With PBE0@PBE in GPAW, 8 sheets that contain cadmium are calculated one at a time until an ionisation energy within 0.100 eV of 9.221 eV is found. No relaxation was performed at this stage. The structures had already been relaxed with PBE+D3(BJ).

The table below lists the band gap of each candidate, taken from earlier calculations.

| candidate | form | band gap (eV) |
|---|---|---|
| CdMoTeO6 | single layer | 5.46 |
| ZnCdCl4 | 3 layers | 5.96 |
| MgCdI4 | single layer | 3.98 |
| CdBiClO2 | 2 layers | 4.82 |
| CdPbTe2 | 2 layers | 1.91 |
| CdCl2 | single layer | 6.03 |
| MgCdCl4 | single layer | 6.50 |
| CdSbSe3 | single layer | 2.30 |

Among sheets that contain cadmium, earlier calculations indicate that a larger band gap usually goes with a higher ionisation energy, and the search is guided accordingly.

First to be calculated is CdBiClO2, with 8.320 eV.

This is too low, so a crystal with a larger band gap is taken next: ZnCdCl4, with 5.96 eV. It gives 9.199 eV.

This crystal meets the target of 9.221 eV, which concludes the search after two runs.